Which of the crystals that contain potassium has the wanted maximum zone-centre phonon frequency without LO shift

Problem: which of 11 crystals that contain potassium has a maximum zone-centre phonon frequency without LO shift of 365.4 cm⁻¹, to within 60.0 cm⁻¹? We calculate the maximum zone-centre phonon frequency without LO shift with PET-OMAD-S in UPET, one candidate at a time. From earlier calculations we have the following values of volume per atom for the candidates.

```
candidate         volume per atom (Å³)
KTeCN (Pbcm)                     25.18
KHF2 (I4/mcm)                    13.36
KPbAs (P6_3/mmc)                 34.86
KZnP (P6_3/mmc)                  23.73
K2Ca2SbAs (P4mm)                 35.14
KZnSb (P6_3mc)                   34.20
KLiTe (P4/nmm)                   29.02
K6BrCl5 (Cmmm)                   26.85
K2AuBiI6 (Fm-3m)                 41.33
KO (P6_3/mmc)                    17.64
KNbO3 (R3m)                      12.87
```

For crystals that contain potassium, earlier results suggest a simple rule: a larger volume per atom usually means a lower maximum zone-centre phonon frequency without LO shift. We let this rule steer the search.

Starting with KHF2, we find a maximum zone-centre phonon frequency without LO shift of 1629.6 cm⁻¹. The value exceeds the target. Next is KLiTe, with a larger volume per atom, namely 29.02 Å³. The calculation gives 327.7 cm⁻¹. This crystal matches the target of 365.4 cm⁻¹, and the search ends after two runs.